Which of 10 crystals that contain cobalt has a net spin moment per atom of 1.730 μB, within 0.050 μB? The candidates were calculated one at a time with rev-vdW-DF2 in VASP 6.6.1 to answer this. For each candidate, the density of states near the Fermi level is already known from previous calculations and is shown below.

| candidate | DOS within 0.2 eV of the Fermi level (states/eV per atom) |
|---|---|
| CoRh (WC type) | 1.2 |
| Fe3CoTe4 (P-4m2) | 0.8 |
| CoRuSb2O6 (P4mm) | 0.6 |
| CoNiI4 (C2/m) | 0.8 |
| LaCoSO2 (Pmm2) | 0.6 |
| CoO2 (CdI2 type) | 0.9 |
| FeCo3 (Pmm2) | 1.2 |
| Sc2CoIrO6 (P4mm) | 0.4 |
| CoBi2Se4 (R-3m) | 0.4 |
| CoSnCl6 (R3) | 0.8 |

Since earlier results for crystals that contain cobalt mostly pair a higher density of states near the Fermi level with a larger net spin moment per atom, candidates were chosen with this in mind.

1. For Fe3CoTe4, the first candidate, the calculated net spin moment per atom is 0.586 μB.
2. Being too low, the result leads to FeCo3, a candidate with a higher density of states near the Fermi level of 1.2 states/eV per atom. Its calculation gives 1.753 μB.

This crystal meets the target within the tolerance and ends the search.